# Screening films with (100) faces for a given ionisation energy

Question: which of 16 films with (100) faces reaches an ionisation energy of 3.13 eV, within 0.10 eV? I compute candidates one by one using HSE06@PBE in GPAW 26.7.0. Structures had been relaxed with PBEsol prior to these runs.

Earlier calculations give the band gap of each candidate:

```
candidate	crystal structure	film	band gap (eV)
LiSiNO(100)	Pca2_1	13.0 Å	5.1
RbLiS(100)	P4/nmm	13.1 Å	3.2
Bi2SO2(100)	I4/mmm	7.6 Å	2.4
ZrHfO4(100)	Pmmn	8.9 Å	4.9
Sr2Ca2SiGe(100)	Pmn2_1	9.8 Å	0.6
Si3Ge(100)	Pmn2_1	7.8 Å, H-capped	1.8
Si3GeSn2(100)	Imm2	4.1 Å, H-capped	2.1
Ga3SbAs2(100)	C2	6.2 Å	0.6
Ga2O3(100)	C2/m	17.9 Å	4.0
CdHgS2(100)	Pmn2_1	4.2 Å	2.8
Ga2InN3(100)	Cmc2_1	9.9 Å	2.3
SrZnNF(100)	P4/nmm	5.5 Å	1.7
Ga2AsP(100)	P-4m2	17.7 Å	1.6
ZnPbPF(100)	P4/nmm	5.9 Å	1.4
AlGa2P3(100)	Imm2	3.9 Å	2.8
BaTa2O6(100)	Pbam	12.2 Å	4.6
```

Earlier results for films with (100) faces show that those with a larger band gap mostly have a higher ionisation energy. I use this to guide the choice.

The first candidate is Ga2O3(100), and its ionisation energy comes out as 8.39 eV. That is too high, so I turn to a crystal with a smaller band gap: Sr2Ca2SiGe(100), at 0.6 eV. It gives 3.06 eV. It matches the target of 3.13 eV, and I stop after two runs.